Which of 8 crystals of space group Amm2 has a band gap of 3.2 eV, within 0.1 eV? The band gap is calculated with LDA in the unnamed plane-wave code for one candidate at a time. The structures were taken from an earlier relaxation with r2SCAN. The mean atomic mass of each candidate is already known and is listed below.

\begin{tabular}{lr}
\hline
candidate & mean atomic mass (u) \\
\hline
Ta2Cu5Rh & 97.8 \\
Sr2TaBiO6 & 66.1 \\
Zn4TeSe2S & 72.4 \\
TaPb2BiO6 & 90.0 \\
Ba2TaBiO6 & 76.1 \\
TaSn2BiO6 & 72.3 \\
Cu5RhMo2 & 76.6 \\
TaCu5RhMo & 87.2 \\
\hline
\end{tabular}

Within crystals of space group Amm2, earlier results link a higher mean atomic mass to a smaller value of band gap in most cases. The candidates are chosen accordingly.

First, Ba2TaBiO6 is calculated, giving a band gap of 0.9 eV. This result is too low, so the next candidate has a lower mean atomic mass: Sr2TaBiO6, with 66.1 u. It gives 3.2 eV. This crystal fulfils the condition, which concludes the search.